The search covers 11 films with (100) faces, with the aim of finding an ionisation energy of 5.015 eV (tolerance 0.070 eV). Candidates were calculated one after another with PBE in GPAW.

The table below lists the mean nearest-neighbour distance of each candidate as known from earlier calculations.

```
candidate	crystal structure	film	mean nearest-neighbour distance (Å)
CsRbGa2S4(100)	C2	14.1 Å	2.58
TiO2(100)	C2/m	5.9 Å	1.86
ZnCd2S3(100)	I-4m2	8.1 Å	2.41
BiSbSe3(100)	Pnma	5.8 Å	2.71
Al2GaSbAs2(100)	I-4m2	4.2 Å	2.47
Ga3Sb2As(100)	Imm2	4.3 Å	2.52
ScSnSe2I(100)	I-4m2	9.0 Å	2.67
NaZnSb(100)	P4/nmm	4.5 Å	2.79
NbSi2BiO8(100)	I-4m2	6.9 Å	1.74
Cd5Te2Se3(100)	Imm2	6.8 Å	2.67
Sr2TiSnO6(100)	I4/m	11.3 Å	2.06
```

Among films with (100) faces, a larger mean nearest-neighbour distance has mostly gone with a lower ionisation energy in earlier results, and the selection was made accordingly. The search starts with Sr2TiSnO6(100), which gives 6.201 eV. To lower the result, a candidate with a larger mean nearest-neighbour distance was selected: Al2GaSbAs2(100), with 2.47 Å. It gives 5.095 eV. From a straight line through the previous two results, the target corresponds to a mean nearest-neighbour distance of about 2.50 Å. Ga3Sb2As(100), at 2.52 Å, is nearest among those left. Its result is 4.971 eV. With this result within the tolerance, the search is complete. It required three runs.